Which of 10 crystals that contain silicon has an effective electron mass of 0.35 mₑ, within 0.01 mₑ? To answer this, we calculated the effective electron mass of the candidates one at a time, with PBE in CP2K. Structural relaxation had already been carried out with PBEsol before these values were calculated.

The band gap of each candidate is known from earlier calculations and is listed in the table below.

| candidate | band gap (eV) |
|---|---|
| Hf2SiN4 (Imma) | 1.185 |
| SiGe2CN4O2 (P1) | 3.692 |
| LaYSiGeO7 (P1) | 4.446 |
| HfZn4SiO8 (I-4) | 2.504 |
| Si2P2O (Cmc2_1) | 1.326 |
| ScInSiGeO7 (P1) | 3.384 |
| SiGeSnCO8 (Imm2) | 1.940 |
| HfSiSn2O8 (I-4) | 2.315 |
| Zn2SiGeN4 (Pc) | 2.730 |
| Si3N4 (P31c) | 4.752 |

Since earlier work on crystals that contain silicon found that a larger band gap usually accompanies a larger effective electron mass, the candidates were chosen with this in mind.

The first candidate was HfSiSn2O8, whose effective electron mass came out as 0.33 mₑ.

That was lower than wanted, so the search continued with HfZn4SiO8, which has a larger band gap at 2.504 eV. Its result was 0.34 mₑ.

With this result the sought crystal had been found, and no further candidates were examined.